Tuning the mean nearest-neighbour distance of ZrHf3O8 (P-4m2) through the biaxial strain in the (100) plane

To find the biaxial strain in the (100) plane at which ZrHf3O8 (P-4m2) attains a mean nearest-neighbour distance of 2.053 Å, within 0.001 Å, we performed a series of PBEsol calculations with VASP. Since runs are possible only at 0, +1, +2 and +3 %, the answer is restricted to these values.

An initial calculation at 0 % yields 2.062 Å.

With the first run at the edge of the range giving too high a value, the search could continue in one direction only, and the run at +2 % then gave 2.053 Å.

This is close enough to the target of 2.053 Å to fall within the tolerance, which ended the search.